We want the density of Li4BrCl3 (C2/m) to be 2.393 g/cm³, within 0.009 g/cm³. The question is which biaxial strain in the (010) plane gives this. Calculations with PBE in SIESTA 5.4.2 answer it. The runs can be done at -2.4, -1.2, 0, +1.2 and +2.4 %. No other settings are possible.

At +1.2 %, the first calculation gives 2.417 g/cm³.

We have a value that is too high. It is known that stretching a crystal usually lowers its density. This points to +2.4 % as the next setting. That run gives 2.374 g/cm³. Compare the neighbouring settings +1.2 % and +2.4 %. One result lies above 2.393 g/cm³ and one below. Neither is within the tolerance, so no setting fits. The nearer result belongs to +2.4 %: 2.374 g/cm³. A straight line between them meets the target at about +1.9 %.